## Biaxial strain in the (001) plane and the volume per atom of Ti2GePbO6 (I4mm)

The aim of this series of runs is to find the biaxial strain in the (001) plane at which the volume per atom of Ti2GePbO6 (I4mm) reaches 13.894 Å³, within 0.010 Å³. Each run is a PBE calculation in VASP. The settings available for runs are -3, -2, -1 and 0 %, and each run uses exactly one of them.

A first calculation at 0 % returns 13.966 Å³. The result up to here was too high. Given that stretching a crystal usually gives it more volume, the appropriate next setting was −1 %, and it gave 13.922 Å³.

According to a linear estimate based on the last two runs, the target is reached at about −1.6 %. The nearest available setting is −2 %, where the result is 13.862 Å³. Although the target of 13.894 Å³ lies between the results of −2 % and −1 %, which are neighbours among the available settings, neither result is within the tolerance, so no setting was found. Of the two, −1 % is closer, at 13.922 Å³, and a straight line through both results reaches the target near −1.5 %.